We determine the share of Ge replaced by Si at which Ge3N4 (P6_3/m) attains a formation energy of -0.9304 eV/atom to within 0.0500 eV/atom, using PBE in Quantum ESPRESSO 7.5. Calculations are available only at 0, 33.3, 50, 83.3 and 100 %.

The search begins at 0 %, with a result of -0.0319 eV/atom. The opening run at the edge of the range produced a value that is too high. With one side excluded, the search continues at 33.3 %, which yields -0.3765 eV/atom. The last two results, joined by a straight line, meet the target at roughly 87 %. At 83.3 %, the nearest setting, the calculation yields -0.9050 eV/atom. No further adjustment is required, as this result meets the tolerance.